## A search among crystals that contain hafnium for a chosen density

I sought, among 8 crystals that contain hafnium, a crystal with a density of 7.36 g/cm³ within 0.20 g/cm³. The density was computed with PBEsol in SIESTA, one candidate at a time.

The candidates and their known mean atomic masses are as follows.

```
candidate  structure  mean atomic mass (u)
HfWO4        P-42_1m                 71.05
ZrHfS4        P2_1/m                 66.33
Hf3N4           C2/m                 84.50
HfTaSiC          R3m                 99.88
Hf2Zn         I4/mmm                140.79
Hf3MoN2         Amm2                109.91
ZrHfCN          P2/m                 73.93
HfNbO4       P-42_1m                 55.90
```

My choice is guided by earlier results for crystals that contain hafnium, in which those with a higher mean atomic mass mostly also show a higher density.

1. A first calculation, for Hf3MoN2, gives 12.80 g/cm³.
2. This is too high, so I turned to a crystal with a lower mean atomic mass: ZrHfS4, whose mean atomic mass is 66.33 u. It gives 5.69 g/cm³.
3. On a linear estimate, the target corresponds to a mean atomic mass of about 76.57 u. Among the candidates not yet tried, ZrHfCN is closest with 73.93 u. Its result is 10.14 g/cm³.
4. From the last two results, a linear estimate gives a mean atomic mass of about 69.18 u for the target. The candidate left with the closest mean atomic mass is HfWO4 (71.05 u), and it gives 10.01 g/cm³.

In all, I made four runs in this search. On the evidence of those runs and of the rule by which candidates were chosen, the crystal I was seeking should have a mean atomic mass between 66.33 u and 71.05 u, but no candidate left untried lies in that interval. The closest value among my results was 5.69 g/cm³, obtained for ZrHfS4.